# Using biaxial strain in the (0001) plane to adjust the mean nearest-neighbour distance of MgCdTe2 (P3m1)

For MgCdTe2 (P3m1), the mean nearest-neighbour distance depends on the biaxial strain in the (0001) plane. We look for the setting that gives 2.7997 Å, within 0.0020 Å, using PBE+D3(BJ) in SIESTA 5.4.2. Only a fixed set of settings can be run: -1.6, -0.8, 0, +0.8 and +1.6 %.

Our first run is at 0 %. It yields 2.8029 Å.

Here the result is too high. Since stretching a crystal usually moves its atoms apart, we can tell where to look rather than guess. The next run uses -1.6 %, and it yields 2.7857 Å.

One side of the target is covered by -1.6 %, the other by 0 %. The next run, at -0.8 %, sits between them and gives 2.7943 Å.

No available setting meets the target. Between the neighbours -0.8 % and 0 % the result crosses 2.7997 Å, but both miss it by more than the tolerance. The nearer one is 0 %, which gives 2.8029 Å. Drawing a straight line between them, we would expect the target at about -0.30 %.